### Strain along [001] under uniaxial stress and the volume per atom of GaP (zinc blende)

At which strain along [001] under uniaxial stress does the volume per atom of GaP (zinc blende) reach 19.999 Å³, within 0.010 Å³? Calculations with LDA in SIESTA answer this. Only the settings -1.6, -0.8, 0, +0.8 and +1.6 % are available for runs.

The first run, at 0 %, gives 19.872 Å³. The current result is too low. Because stretching a crystal usually gives it more volume, the search turned to +1.6 %, which gave 19.997 Å³. The result lies within the tolerance. No further runs are needed.